# Locating the pressure at which Mg2Zn3O5 (R3m) attains a required volume per atom

At which pressure does the volume per atom of Mg2Zn3O5 (R3m) come to 11.36 Å³ within 0.03 Å³? This was determined from a series of rigid-ion Morse calculations performed with LAMMPS 22 Jul 2025. Runs are available at 0, 2, 4, 6 and 8 GPa and at no other settings.

Starting at 0 GPa, we obtain 11.83 Å³. Given that pressure lowers the volume per atom, and that the value found so far is too high, the search continues at 2 GPa. The result there is 11.67 Å³.

The last two values, joined by a straight line, point to about 5.9 GPa. Since 6 GPa is the closest available setting, it was used next and gives 11.38 Å³. This meets the target within the tolerance, and the search is therefore complete.